Search for a wanted defect formation energy among point defects in crystals that contain tellurium

The goal is a defect formation energy of 1.35 eV, within 0.07 eV, and the candidates are 11 point defects in crystals that contain tellurium. Calculations with PET-MAD-S 1.6+D3(BJ) in UPET are done for one candidate at a time.

From earlier calculations, the outward shift of the neighbours is already known for each candidate. The values are as follows.

```
candidate,crystal structure,defect,mean outward shift of neighbours (Å)
InSb3Te3Se3,P1,"Te vacancy (next to 2 In and 1 Sb), cell of 29 atoms",-0.28
Sb4Te3S3,–,"Te vacancy (6-fold site), sheet, cell of 19 atoms",-0.10
CuAgHgGeTe4,I-4,"Ag vacancy, cell of 31 atoms",-0.24
Zn2TeSe,P3m1,"Te vacancy, cell of 35 atoms",-0.39
WTeSe,P6_3mc,"Te-on-Se antisite, cell of 24 atoms",0.07
Sb4Te3Se3,P-1,"Se vacancy (3-fold site), cell of 29 atoms",-0.21
Bi2Sb2Te3Se3,R3m,"Te vacancy (site 3 of 3), cell of 29 atoms",-0.21
Bi3SbTe5Se,Cm,"Se-on-Te antisite (site 2 of 5), cell of 30 atoms",-0.08
Hg2TeSe,R3m,"Se vacancy, cell of 27 atoms",-0.18
Sb2Te2Se,Cm,"Sb vacancy (site 6 of 6), cell of 29 atoms",0.01
ZnHg4Te5,R3m,"Hg vacancy (site 3 of 4), cell of 29 atoms",-0.32
```

Among point defects in crystals that contain tellurium, a larger outward shift of the neighbours has mostly gone together with a lower defect formation energy in earlier results, and the search uses this to choose the next candidate. First, the Te vacancy in Sb4Te3S3 is calculated, giving 1.27 eV. This is too low, so the next candidate has a smaller outward shift of the neighbours: the Se vacancy in Sb4Te3Se3, whose outward shift of the neighbours is −0.21 Å. It gives 1.76 eV. This is too high, so the next candidate has a larger outward shift of the neighbours: the Se vacancy in Hg2TeSe, whose outward shift of the neighbours is −0.18 Å. It gives 1.36 eV. This is the crystal the search was looking for.